## A target minimum direct gap among crystals of three elements

I have 11 crystals of three elements to choose from and want one with a minimum direct gap of 2.48 eV, within 0.10 eV. The minimum direct gap is calculated with mBJ in VASP 6.6.1, candidate by candidate. All structures come from an earlier relaxation with r2SCAN. The mean atomic mass of each candidate is already known and is listed below.

```
candidate  structure  mean atomic mass (u)
TiWO5             C2                    45
ZnHgSe2       Pmn2_1                   106
ZrSi2O6         Immm                    27
MgZrS3            Cm                    42
CaWS4         I4_1/a                    59
Si5Ge5Sn2         Cm                    62
SrCa2Te3       P-3m1                    92
Sn5PbTe6        C2/m                   131
GaIn2P3         Imm2                    65
Al6GaP7           Cm                    32
AlIn2N3         Immm                    50
```

Earlier results on crystals of three elements link a higher mean atomic mass to a smaller minimum direct gap in most cases, and I rely on that when picking candidates. For ZrSi2O6, the first crystal I calculate, the result is 3.90 eV. The result lies above the target. Next I take GaIn2P3, with a higher mean atomic mass of 65 u, and obtain 1.82 eV. A linear estimate based on the last two results points to a mean atomic mass of about 53 u. With 50 u, AlIn2N3 is the closest candidate left. It gives 2.51 eV. This candidate is the one I wanted, found after three runs.